Which strain along [001] under uniaxial stress brings the volume per atom of HfPtSi (half-Heusler) to 18.728 Å³? We accept anything within 0.007 Å³. To find out, we run rev-vdW-DF2 in VASP. Nothing between the listed points is computed. The available settings are 0, +1, +2 and +3 %.

The search begins at +2 %, which gives 18.773 Å³. Right now we are too high. From physics, stretching a crystal usually gives it more volume. So the next run should use +1 %. That run gives 18.724 Å³.

This is close enough to 18.728 Å³. We are done, after two runs. For exactly 18.728 Å³, interpolation between the runs points to about +1.08 %.